Searching among point defects in crystals that contain germanium for a given maximum gap near the Fermi level

Among 14 point defects in crystals that contain germanium, we look for one whose maximum gap near the Fermi level comes to 2.2 eV, allowing 0.1 eV. The maximum gap near the Fermi level is obtained with r2SCAN in VASP, candidate by candidate.

As a starting point, the distance to the site's neighbours of each candidate is taken from earlier calculations and shown in the table.

\begin{tabular}{lrrr}
\hline
candidate & crystal structure & defect & mean distance to neighbours (Å) \\
\hline
Be2SiGeP4 & I-4 & Sb-doped, cell of 32 atoms & 2.4363 \\
SiGe3O8 & P2 & In-doped, cell of 24 atoms & 2.0988 \\
TiGeO4 & Cmmm & Pd-doped, cell of 24 atoms & 1.9826 \\
Mg3ZnGe2O8 & R-3m & Si-doped, cell of 28 atoms & 1.6723 \\
MgCu2GeTe4 & I-42m & Cd-doped, cell of 32 atoms & 2.8111 \\
SiGe7 & Cm & P-doped, cell of 32 atoms & 2.4266 \\
SiGeN2O & P2\_1 & 16.7\% As & 2.3207 \\
Si3Ge & P-3m1 & Sn-doped, cell of 32 atoms & 2.5175 \\
Hf2GeSnO8 & Immm & Sc-doped, cell of 36 atoms & 2.0978 \\
SiGeO4 & Cmmm & In-doped, cell of 24 atoms & 2.0570 \\
Si7Ge & R3m & Al-doped, cell of 32 atoms & 2.4199 \\
Si3Ge3N8 & Imm2 & Bi-doped, cell of 28 atoms & 2.1073 \\
Cu2HgGeS4 & I-42m & Ag-doped, cell of 32 atoms & 2.5151 \\
ZnGeO3 & R3c & Al-doped, cell of 40 atoms & 1.9014 \\
\hline
\end{tabular}

Earlier results for point defects in crystals that contain germanium show that those with a larger distance to the site's neighbours mostly have a smaller maximum gap near the Fermi level. This trend guides the choice of candidates.

The search starts with Bi-doped Si3Ge3N8. Its maximum gap near the Fermi level is 0.9 eV.

Since the value falls short of the target, the search moves to Si-doped Mg3ZnGe2O8, whose distance to the site's neighbours of 1.6723 Å is smaller. Its result is 3.4 eV.

Drawing a straight line through the last two points, one expects the target at a distance to the site's neighbours of roughly 1.8811 Å. The nearest remaining crystal is Al-doped ZnGeO3, with 1.9014 Å, which yields 2.2 eV.

That matches the target of 2.2 eV within the tolerance, so this is the crystal that was looked for.